The question here is at which share of Al replaced by Ga the mean nearest-neighbour distance of AlN (rock salt) reaches 2.098 Å, within 0.006 Å. Calculations with MACE-MPA-0 in MACE are used to answer it. Within this work, runs are possible at 0, 25, 50, 75 and 100 % and at no other settings.

Starting at 50 %, the calculation gives 2.082 Å. One run does not reveal in which direction a higher value lies, so a second run is made at 0 %. The result is 2.023 Å.

Drawing a straight line through the last two results puts the target at about 64 %, so the next run is at 75 %, the nearest setting available. It gives 2.110 Å. No setting reaches the target. The neighbouring settings 50 % and 75 % give results on either side of 2.098 Å, but neither lies within the tolerance. The closer of the two is 75 %, with 2.110 Å. A straight line between the two results reaches the target at about 64 %.